A search among crystals of space group Cmcm that contain oxygen for a target band gap

This section searches 8 crystals of space group Cmcm that contain oxygen for one whose band gap equals 1.347 eV, allowing a deviation of 0.100 eV. Each candidate is calculated separately in SIESTA with revPBE. The following table lists the volume per atom of the candidates, taken from earlier calculations.

```
candidate  volume per atom (Å³)
WO3                       14.51
CaTi2O4                   11.16
BaCaTi2O6                 12.56
VInO4                     14.48
CaTi2PbO6                 12.22
MgTi2O4                   10.21
SrO2                      18.05
TaInO4                    15.73
```

As earlier results for crystals of space group Cmcm that contain oxygen show, those with a larger volume per atom mostly have a larger band gap as well, and this relationship informs the order in which candidates are examined. The search begins with BaCaTi2O6, for which the calculation gives 1.793 eV. This value is too high, so a crystal with a smaller volume per atom is considered next: CaTi2O4, whose volume per atom is 11.16 Å³. It gives 0.000 eV. A straight line through the last two results places the target at a volume per atom of about 12.21 Å³. Of the remaining candidates, CaTi2PbO6 comes nearest, with 12.22 Å³, and it gives 1.355 eV. The deviation from the target lies within the tolerance. This crystal is accordingly the one sought, found after three runs.